The search covers 9 crystals that contain gallium, with a target minimum direct gap of 2.3 eV and a tolerance of 0.1 eV. Calculations are made with PBE in CP2K, one candidate at a time. The calculations were based on structures previously relaxed with PBEsol.

The following table gives the mean atomic mass of each candidate, known in advance.

```
candidate	structure	mean atomic mass (u)
AlGaO3	R-3c	29
Sc2GaIn2N5	R3m	46
AlGaIn2Se6	Cm	80
Ga6AsN5	P31m	47
AlGa2N3	Imm2	35
Al3GaAsP3	Cm	40
ZnGa4CdSe8	C2	78
TaGaC2	P6_3mc	69
Ga3Fe	P4_2/mnm	66
```

Earlier results for crystals that contain gallium show that those with a higher mean atomic mass mostly have a smaller minimum direct gap. This is used to guide the choice of candidates.

A minimum direct gap of 1.0 eV is obtained for Ga6AsN5, the first candidate. This is too low, so a crystal with a lower mean atomic mass is taken next: AlGaO3, with 29 u. It gives 3.1 eV. The linear estimate based on the last two results is a mean atomic mass of 36 u. AlGa2N3, with 35 u, is the closest candidate left, and 2.5 eV is obtained. A straight line through the last two points meets the target at a mean atomic mass of about 37 u. The nearest remaining crystal is Al3GaAsP3 (40 u), which gives 1.8 eV. No crystal meeting the target of 2.3 eV was found. The results and the search rule place the required mean atomic mass in the interval from 35 u to 40 u, and this interval is not reached by any candidate not yet computed. The result closest to it was that of AlGa2N3, with 2.5 eV.